## Finding the biaxial strain in the (001) plane that gives VWC2 (Pmm2) a target density

The target is a density of 10.922 g/cm³ for VWC2 (Pmm2), with a tolerance of 0.020 g/cm³. We vary the biaxial strain in the (001) plane and compute each setting with PBEsol in GPAW. The setup permits runs at 0, +1, +2 and +3 %. No intermediate or further settings enter the calculation.

At 0 %, the first calculation yields 11.056 g/cm³.

So far the value is too high. We know that stretching a crystal usually lowers its density. The next run therefore uses +1 % and returns 10.916 g/cm³.

That meets the tolerance, so no further run is needed.

The runs bracket 10.922 g/cm³, and interpolation places it at approximately +0.96 %.